Which of 9 crystals of two elements has a maximum zone-centre phonon frequency without LO shift of 118.96 cm⁻¹, within 20.00 cm⁻¹? The maximum zone-centre phonon frequency without LO shift is calculated for one candidate at a time, with WC in SIESTA.

Earlier calculations give the mean nearest-neighbour distance of each candidate. The table lists them.

```
candidate	mean nearest-neighbour distance (Å)
SnTe (R3m)	3.13
GaAs (wurtzite)	2.46
NiMo (P2/m)	2.57
RuO2 (rutile)	1.94
HfO2 (P4_2/mnm)	2.08
NiRu (P4/mmm)	2.57
InSn (NiAs type)	3.07
LiAl (Fd-3m)	2.75
HfO2 (P4_2/nmc)	2.07
```

Earlier results for crystals of two elements show a trend. Those with a larger mean nearest-neighbour distance mostly have a lower maximum zone-centre phonon frequency without LO shift. This guides the choice.

First up: GaAs, with a maximum zone-centre phonon frequency without LO shift of 268.11 cm⁻¹. That is too high. So a crystal with a larger mean nearest-neighbour distance comes next: LiAl, whose mean nearest-neighbour distance is 2.75 Å. It gives 389.43 cm⁻¹. The result for LiAl moved away from the target. The rule of thumb failed here. Mean nearest-neighbour distance is not all that counts. The search goes on. A larger mean nearest-neighbour distance should lower the result. Candidate SnTe (3.13 Å) gives 51.76 cm⁻¹. Next comes a linear estimate: a mean nearest-neighbour distance of about 3.05 Å. That points to InSn, whose mean nearest-neighbour distance is 3.07 Å. It gives 123.96 cm⁻¹. The result matches 118.96 cm⁻¹ within the tolerance. The search among the crystals stops here.